## Finding the pressure that gives AlSb (zinc blende) a chosen density

We want the density of AlSb (zinc blende) to come to 4.114 g/cm³, within 0.008 g/cm³, and ask which pressure achieves this. The answer comes from PBE+SOC calculations in VASP. Only the settings 0, 0.5, 1 and 2 GPa are open to calculation, and no values in between can be tried.

Starting at 2 GPa, we find 4.234 g/cm³. So far the value is too high. Physics gives a clear hint here: pressure raises the density. Following that hint, we move to 0.5 GPa and obtain 4.120 g/cm³. This meets the tolerance, and no further runs are needed.